**The defect formation energy of zirconium vacancies in crystals that contain oxygen and the search for a target value**

The aim is to find, among 16 zirconium vacancies in crystals that contain oxygen, a crystal whose defect formation energy is 16.9 eV within 0.5 eV. Each candidate is calculated in turn with PET-OMat-S in UPET 0.3.1. Earlier calculations give the maximum shift of a host atom of each candidate, as listed below.

```
candidate  crystal structure                                       defect  max. shift of a host atom (Å)
Ba2ZrTiO6              Fm-3m                 Zr vacancy, cell of 39 atoms                          0.137
ZrHfO4                  Cmmm                 Zr vacancy, cell of 23 atoms                          0.566
Ba2ZrO4               I4/mmm                 Zr vacancy, cell of 34 atoms                          0.328
ZrSeO                 P4/nmm                 Zr vacancy, cell of 23 atoms                          0.240
Zr6P2O                  C2/m  Zr vacancy (15-fold site), cell of 26 atoms                          0.086
ZrSiO4                I4_1/a                 Zr vacancy, cell of 23 atoms                          0.246
ZrRuO4                  Cmmm                 Zr vacancy, cell of 23 atoms                          0.271
Y2Zr2O7                Fd-3m                 Zr vacancy, cell of 43 atoms                          0.252
ZrHfSi2O8                I-4                 Zr vacancy, cell of 59 atoms                          0.304
Zr4H7O                 P-43m                 Zr vacancy, cell of 23 atoms                          0.070
Ba2ZrSnO6             P4/mmm                 Zr vacancy, cell of 39 atoms                          0.164
Zr4O                     R-3  Zr vacancy (14-fold site), cell of 29 atoms                          0.164
ZrHf2TiO8              P-42m                 Zr vacancy, cell of 47 atoms                          0.367
ZrHf3O8                P-4m2                 Zr vacancy, cell of 47 atoms                          0.198
Zr3GeO8                I-42m   Zr vacancy (4-fold site), cell of 23 atoms                          0.304
ZrO2                P4_2/nmc                 Zr vacancy, cell of 23 atoms                          0.198
```

Among zirconium vacancies in crystals that contain oxygen, a larger maximum shift of a host atom mostly goes with a higher defect formation energy, according to earlier results. The choice of candidate follows this.

1. First up is the Zr vacancy in Zr6P2O, with a result of 2.8 eV.
2. That lies below the target. Choosing a larger maximum shift of a host atom leads to the Zr vacancy in ZrHf2TiO8, at 0.367 Å, which gives 15.6 eV.
3. The value falls short, so the next candidate has a larger maximum shift of a host atom: the Zr vacancy in ZrHfO4 (0.566 Å), giving 16.6 eV.

Its result matches the target of 16.9 eV within the tolerance, and the search stops after three runs.